The aim was to find which of 10 crystals that contain zinc had a volume per atom of 13.5 Å³, within 0.4 Å³. The volume per atom was calculated for one candidate at a time with PBE in Quantum ESPRESSO.

For all candidates the mean atomic mass was known in advance:

| candidate | mean atomic mass (u) |
|---|---|
| Zn5TeSe2S2 (I-4m2) | 67.7 |
| CaZnCd2O4 (P3m1) | 49.3 |
| ZnAlCuBi2 (Pmmm) | 114.8 |
| CdZnS2 (R-3m) | 60.5 |
| ZnAl2O4 (spinel) | 26.2 |
| La4Zn8AsP3C4 (I4mm) | 64.7 |
| YZnIn (Imma) | 89.7 |
| TiZn3 (Cu3Au type) | 61.0 |
| TiZnSeC (Pmm2) | 51.1 |
| ZnAg2GeH8 (P3m1) | 30.2 |

Earlier results for crystals that contain zinc showed that those with a higher mean atomic mass mostly had a larger volume per atom. This guided the choice of candidates.

CdZnS2 came first and gave a volume per atom of 18.7 Å³. This was too high, so a crystal with a lower mean atomic mass came next: ZnAg2GeH8, whose mean atomic mass was 30.2 u. It gave 15.1 Å³. The result was too high. Next came ZnAl2O4, with a lower mean atomic mass of 26.2 u, which gave 9.8 Å³. The search ended without a match. From the results so far and the rule that guided the search, the wanted crystal was expected to have a mean atomic mass between 26.2 u and 30.2 u, but none of the untried candidates fell in that range. The closest result was that of ZnAg2GeH8, at 15.1 Å³.